The volume per atom of AlInO3 (R3c) as a function of pressure

At what pressure is the volume per atom of AlInO3 (R3c) equal to 9.88 Å³, within 0.05 Å³? We settle this with MACE-MPA-0 calculations in MACE 0.3.16. Only the settings 0, 5, 10 and 15 GPa can actually be computed here.

Our first calculation is at 0 GPa, and it gives 10.55 Å³. So far the result is too high. We know that pressure lowers the volume per atom. That points us to 5 GPa, and this run gives 10.25 Å³. Drawing a straight line through the last two results, we expect the target at about 11.2 GPa. At 10 GPa, the nearest setting we can use, the result is 9.97 Å³. That step went the right way but not far enough, so we go further, to 15 GPa. It gives 9.73 Å³. So the search ends without a match. Between 10 GPa and 15 GPa the result crosses 9.88 Å³, yet both results miss the tolerance. We report 10 GPa, which gives 9.97 Å³, as the closest. A linear estimate puts the target at about 11.9 GPa.